To find which of 9 films that contain silver came to an electron affinity of 3.987 eV, within 0.030 eV, candidates were calculated singly in SIESTA with LDA. The geometries used here came from an earlier relaxation with PBEsol. Values of band gap from earlier calculations were available for all candidates and are given below.

```
candidate,crystal structure,film,band gap (eV)
YAgTe2(100),P-42_1m,13.8 Å,0.8
Ag2CO3(001),P2_1/m,14.8 Å,0.8
AgIrTe4(010),P2_1/c,6.6 Å,0.2
AgI(110),rock salt,8.5 Å,1.1
RbHfAgTe3(010),P2_1/m,4.2 Å,1.3
NaAgBrCl(11-20),R3m,4.1 Å,2.8
BaTiAg2Se4(001),I222,4.2 Å,1.5
Ag2Se(100),P2_12_12_1,9.0 Å,1.0
Ag2SnTe3(100),Imm2,4.6 Å,0.7
```

Among films that contain silver, a larger band gap had mostly gone with a smaller electron affinity in earlier results. The choice was guided by this.

1. For the first candidate, AgI(110), the result was 4.124 eV.
2. Too high. The search moved to a larger band gap and chose RbHfAgTe3(010), at 1.3 eV, which gave 3.981 eV.

The search ended here, since this was the crystal that had been sought.